Looking through crystals of space group P4mm that contain nitrogen for a given shear modulus

So here's the problem: of 12 crystals of space group P4mm that contain nitrogen, which one has a shear modulus of 116.90 GPa, to within 5.00 GPa? We'll compute the shear modulus one candidate at a time, with PBEsol in VASP. We can start from what earlier calculations tell us, namely the formation energy of each candidate:

| candidate | formation energy (eV/atom) |
|---|---|
| BaTaNO2 | -2.473 |
| Y2ScInN4 | -1.381 |
| SrTaNO2 | -2.474 |
| Ti2TaWN2 | -0.663 |
| YSc2InN4 | -1.427 |
| CaTaNO2 | -2.419 |
| Zr2Nb2CN | -0.729 |
| Nb2Cr2CN | -0.653 |
| Nb2W2CN | -0.625 |
| CaNbNO2 | -2.350 |
| Nb2Si2CN | -0.375 |
| SrMg2N2 | -0.716 |

So for crystals of space group P4mm that contain nitrogen, the earlier results suggest a rule: when the formation energy is higher, the shear modulus is mostly higher too. We use that to pick candidates. So we try CaTaNO2 first, and the shear modulus is 61.35 GPa. The result is below the target, so we pick a crystal with a higher formation energy, namely YSc2InN4 at -1.427 eV/atom, and get 120.03 GPa. That is within the tolerance, so this crystal is the one we were looking for, found after two runs.